Our task is to find, among 12 crystals of space group R3m, a crystal with a minimum direct gap of 3.1 eV, within 0.1 eV. Each candidate gets its own rVV10 calculation in VASP.

Earlier calculations tell us the volume per atom of all the candidates. Let us write them down.

| candidate | volume per atom (Å³) |
|---|---|
| InSbSe3 | 27.49 |
| LiPO3 | 14.90 |
| WS2 | 18.58 |
| ScSbSe3 | 26.45 |
| GeTe | 29.43 |
| InBiSe3 | 28.35 |
| InBiS3 | 24.96 |
| InS | 27.24 |
| InBiTe2Se | 32.50 |
| GeBiSbSe4 | 27.92 |
| MoTe2 | 26.78 |
| MoAsF | 16.77 |

Earlier results for crystals of space group R3m show that those with a larger volume per atom mostly have a smaller minimum direct gap. We use that to pick which candidate to try. First up is GeTe. It comes out at 0.9 eV. That lands too low. We choose LiPO3, which has a smaller volume per atom of 14.90 Å³, and get 3.1 eV. This crystal fits 3.1 eV, and the search ends here after two runs.